## Locating the pressure at which MgTi2O5 (Cmcm) attains a target lattice parameter c

Calculations with PET-OMat-S (UPET 0.3.1) are used to find the pressure that brings the lattice parameter c of MgTi2O5 (Cmcm) to 10.06 Å, within 0.01 Å. Calculations are available only at the following settings: 0, 3, 6 and 9 GPa.

The first setting, 0 GPa, yields 10.14 Å.

It is known that pressure usually shortens the lattice parameters. As the value so far is too high, the search moves to 6 GPa, which gives 9.98 Å.

The linear estimate is 3.0 GPa. The nearest setting, 3 GPa, is calculated next and gives 10.06 Å.

This meets the target of 10.06 Å within tolerance, and the search stops.

The following table gives each run described above, in the order in which it was made.

```
pressure (GPa)	c (Å)
0	10.14
6	9.98
3	10.06
```